### Picking a crystal from single layers by its electron affinity

The task is to pick out, among 12 single layers, one with an electron affinity of 4.496 eV, within 0.090 eV. Each candidate is calculated in turn with PBE in ABINIT 10.8.3.

Each candidate's band gap has been calculated before, and those values are collected below.

| candidate | band gap (eV) |
|---|---|
| PbS | 1.7 |
| ZrHfPt2Se8 | 0.9 |
| BiBr3 | 3.0 |
| InBr | 2.4 |
| BAs | 0.8 |
| InI | 2.1 |
| GeSnO2 | 2.9 |
| InCl | 2.8 |
| GeO | 2.1 |
| BSb | 0.3 |
| BaGeO2 | 2.0 |
| TiSn2S6 | 0.5 |

For single layers, previous calculations show that those with a larger band gap usually have a smaller electron affinity, and the search makes use of this trend.

The search starts with TiSn2S6, which gives 6.298 eV. The value lies above the target. A larger band gap is needed, and PbS, with 1.7 eV, gives 2.843 eV. Drawing a straight line through the two latest results suggests a band gap of roughly 1.1 eV. The nearest remaining candidate is ZrHfPt2Se8, at 0.9 eV, which yields 4.598 eV. The search closes here with nothing found. The results so far, read together with the rule that guided each choice, place the wanted band gap between 0.9 eV and 1.7 eV. No candidate left to try lies in that range, and the closest any result came was ZrHfPt2Se8's 4.598 eV.